The target is a mean nearest-neighbour distance of 2.234 Å for P (single layer), within 0.001 Å. To find the strain along a shortest lattice vector under uniaxial stress that gives it, runs with PBEsol in CP2K 2026.2 were made. Runs are restricted to -0.8, 0, +0.8 and +1.6 %, and no intermediate settings can be computed.

At 0 %, the first run gives 2.226 Å. It is known that stretching a crystal usually moves its atoms apart. As the current value is too low, the next setting is +0.8 %, and it gives 2.234 Å. Since the result falls within the tolerance of the target, the search ends.